# Searching films that contain silicon for a given density of states near the Fermi level

Question: which of 11 films that contain silicon has a density of states near the Fermi level of 0.325 states/eV per atom, within 0.020 states/eV per atom? We calculate the density of states near the Fermi level with PBE in GPAW, one candidate at a time. Earlier calculations give the mean nearest-neighbour distance for each candidate, as follows.

| candidate | crystal structure | film | mean nearest-neighbour distance (Å) |
|---|---|---|---|
| PdPtSi2(010) | P2_1/m | 3.6 Å | 2.43 |
| CaSi2(11-20) | – | 8 Å, Ca at the surface | 2.65 |
| CoNiSi2As2(11-20) | R3m | 8.2 Å | 2.34 |
| SiGe4C3(11-20) | P3m1 | 6.7 Å | 1.94 |
| RhSi(001) | P2_1/c | 10.2 Å | 2.42 |
| Pt2Si3(0001) | P6_3/mmc | 12.1 Å | 2.45 |
| W3Si4Ge2(010) | C2/m | 6.9 Å | 2.54 |
| Ti4GaCdSi2(010) | – | 10 Å, Cd at the surface | 2.61 |
| W2MoSi6(100) | C2/m | 7.9 Å | 2.56 |
| Ti2MoSi6(001) | C222 | 6.5 Å | 2.57 |
| LaRuSi3(100) | I4mm | 8.5 Å | 2.53 |

Earlier results on films that contain silicon link the two properties. Where the mean nearest-neighbour distance is larger, the density of states near the Fermi level is mostly higher as well, and this guides which candidate to try.

The first crystal calculated is LaRuSi3(100). Result: 0.462 states/eV per atom.

The result is above the target, so we move to a smaller mean nearest-neighbour distance. RhSi(001) has 2.42 Å and gives 0.331 states/eV per atom.

This crystal meets the condition, and the search ends here.